For 16 films that contain scandium, the question is which one has a density of states near the Fermi level of 0.68 states/eV per atom, give or take 0.06 states/eV per atom. The density of states near the Fermi level of each candidate is calculated in turn with PBEsol in GPAW. From earlier calculations, the candidates have the following values of the mean nearest-neighbour distance.

| candidate | crystal structure | film | mean nearest-neighbour distance (Å) |
|---|---|---|---|
| YSc2Cu3(110) | – | 7 Å, Sc at the surface | 2.774 |
| ScP(001) | rock salt | 15.8 Å | 2.600 |
| MgSc2Al(110) | Heusler | 9.7 Å | 2.942 |
| ScAu2(100) | I4/mmm | 7.0 Å | 2.754 |
| ScZrGa2(110) | Pmmm | 4.8 Å | 2.863 |
| Ca2MgScSi2(11-20) | – | 9 Å, Sc at the surface | 2.779 |
| ScNbSiGe(010) | Pmc2_1 | 15.5 Å | 2.562 |
| ScIn2Se3(001) | – | 8 Å, In at the surface | 2.731 |
| ScSi(001) | Cmcm | 12.7 Å | 2.567 |
| ScSe(001) | – | 8 Å, Sc at the surface | 2.609 |
| Sc3In(111) | Cu3Au type | 5.2 Å | 3.084 |
| ScNbSi4(110) | F222 | 4.2 Å | 2.511 |
| Sc3Al(0001) | P6_3/mmc | 9.9 Å | 2.988 |
| Li2ScAg2(110) | C2/m | 6.9 Å | 2.687 |
| ScB2(11-20) | P6/mmm | 10.9 Å | 1.978 |
| ScBSe3(100) | I-4m2 | 7.2 Å | 2.204 |

Among films that contain scandium, a larger mean nearest-neighbour distance has mostly gone with a higher density of states near the Fermi level in earlier results, and the search uses this as a guide.

The search begins with ScNbSi4(110), which gives 0.61 states/eV per atom.

Too low. The search turns to ScNbSiGe(010), whose mean nearest-neighbour distance of 2.562 Å is larger, and finds 0.58 states/eV per atom.

This does not fit the rule of thumb: the result for ScNbSiGe(010) is further from the target, showing that mean nearest-neighbour distance alone does not settle it. The search continues. With the result too low, ScSe(001) follows, having a larger mean nearest-neighbour distance of 2.609 Å. It gives 0.53 states/eV per atom.

Contrary to the rule of thumb, ScSe(001) took the value further from the target. Clearly mean nearest-neighbour distance does not decide everything, and the search continues. Since the value is below the target, a candidate with a larger mean nearest-neighbour distance is chosen: ScIn2Se3(001), at 2.731 Å. Its result is 0.80 states/eV per atom.

By a linear estimate from the last two results, the target corresponds to a mean nearest-neighbour distance of about 2.677 Å. Among those left, Li2ScAg2(110) is nearest with 2.687 Å. It gives 0.71 states/eV per atom.

This crystal is the one that was looked for, found after five runs.